Using PBEsol in VASP 6.6.1, we go through 9 crystals of space group Pmmm one by one, looking for a maximum zone-centre phonon frequency without LO shift of 322.52 cm⁻¹ within 30.00 cm⁻¹.

Earlier calculations give the mean nearest-neighbour distance of each candidate, listed below.

```
candidate  mean nearest-neighbour distance (Å)
NaMgHBr2                                 2.468
YSc2BN4                                  2.077
TiSi2SnO8                                1.848
Si3GeO8                                  1.787
Co3Ag                                    2.401
Fe2NiPt                                  2.481
AlCuAgPt                                 2.636
AlNiCuIr                                 2.509
FePdPt2                                  2.678
```

Earlier results for crystals of space group Pmmm show that those with a larger mean nearest-neighbour distance mostly have a lower maximum zone-centre phonon frequency without LO shift, which helps choose where to look next. To start, we calculate Fe2NiPt and get 259.03 cm⁻¹. That is too low, so a crystal with a smaller mean nearest-neighbour distance is next: Co3Ag, whose mean nearest-neighbour distance is 2.401 Å. It gives 267.70 cm⁻¹. A straight line through the last two results puts the target at a mean nearest-neighbour distance of about 1.895 Å. Of the candidates left, TiSi2SnO8 comes nearest (1.848 Å), and it gives 895.38 cm⁻¹. The result is too high, so the next mean nearest-neighbour distance should be larger. YSc2BN4 has 2.077 Å. It gives 726.44 cm⁻¹. We are closing this search with no hit. Judging by the results so far and the rule we searched by, the mean nearest-neighbour distance of the wanted crystal should lie between 2.077 Å and 2.401 Å. None of the untried candidates has a mean nearest-neighbour distance in that interval. The closest was Co3Ag, with 267.70 cm⁻¹.